At which strain along [100] under uniaxial stress does the transverse strain of PbCl2 (Pnma) reach 0.440 %, within 0.050 %? Calculations with PBEsol in GPAW answer this. Only the settings -1.6, -0.8, +0.8 and +1.6 % are available for a run, and the search stays within them.

We start at -0.8 % and obtain 0.204 %.

So far the value is too low. We know that a crystal that is stretched in one direction usually shrinks across it. This points to -1.6 % as the next setting, and it yields 0.447 %.

That is close enough to the target of 0.440 %, and the search ends here.

An interpolation between the runs places exactly 0.440 % at about -1.577 %.